The question is which share of Rb replaced by Na gives Rb (bcc) a mean nearest-neighbour distance of 3.958 Å, within 0.060 Å. It is answered by calculations with PBEsol, carried out in GPAW 26.7.0. Calculations are available only at the following settings: 0, 25, 50, 75 and 100 %.

At 25 %, the first run yields 4.499 Å. Too high so far. To find out which way to move, a second run is made at 75 %, and it yields 3.940 Å. This meets the target: at 75 % the value is 3.940 Å. An interpolation between the runs places exactly 3.958 Å at about 73.4 %.